## Density of Al3Ga2InN6 (P3m1) as a function of biaxial strain in the (0001) plane

Question: at which biaxial strain in the (0001) plane does the density of Al3Ga2InN6 (P3m1) reach 5.050 g/cm³, within 0.008 g/cm³? The answer is obtained from SevenNet-0 calculations in SevenNet. Calculations are available only at -2.25, -1.5, -0.75 and 0 %.

The search begins at −1.5 % with a result of 5.000 g/cm³.

The result is too low. The next setting, −2.25 %, was taken on the side indicated by the fact that stretching a crystal usually lowers its density. It gave 5.054 g/cm³.

This is within the tolerance of the target, and the search ends.

Exactly 5.050 g/cm³ corresponds, by interpolation between the runs, to about −2.194 %.